The aim is to find which of 8 crystals of space group Cm has a transverse speed of sound of 2.697 km/s, to within 0.050 km/s. The transverse speed of sound is calculated for one candidate at a time with PET-OMAD-S in UPET 0.3.1.

Previously calculated values of the mean nearest-neighbour distance are as follows for each candidate.

```
candidate    mean nearest-neighbour distance (Å)
AlB2SbAsP                                   2.13
MgZrAl4N6                                   1.91
Ge9Sn                                       2.47
In4BP5                                      2.32
Be3Cd5Te8                                   2.58
AlGaIn4AsP5                                 2.47
TaNbC2                                      2.21
Ge9Pb                                       2.48
```

The choice is guided by earlier results for crystals of space group Cm: in these, the transverse speed of sound is mostly lower where the mean nearest-neighbour distance is larger.

The first candidate is MgZrAl4N6, with a transverse speed of sound of 4.790 km/s.

This is too high, so a crystal with a larger mean nearest-neighbour distance is tried next: Ge9Sn, whose mean nearest-neighbour distance is 2.47 Å. It gives 2.533 km/s.

As the result is too low, the search moves to a smaller mean nearest-neighbour distance, choosing In4BP5 (2.32 Å). This gives 2.732 km/s.

That matches the target of 2.697 km/s, and the search stops after three runs.